## Search over strain along [111] under uniaxial stress for a chosen minimum direct gap of ZnGa2O4 (spinel)

For ZnGa2O4 (spinel), the strain along [111] under uniaxial stress that gives a minimum direct gap of 2.627 eV, within 0.010 eV, is sought with LDA calculations in CP2K. Runs can be made at 0, +1.2, +2.4 and +3.6 % and at no other settings.

Run one: 0 %, with 2.802 eV.

The first run used the extreme setting and gave a value that is too high, so only settings on one side remain. The next is +2.4 %, which gives 2.625 eV.

That meets the target of 2.627 eV within tolerance. The search stops here, after two runs.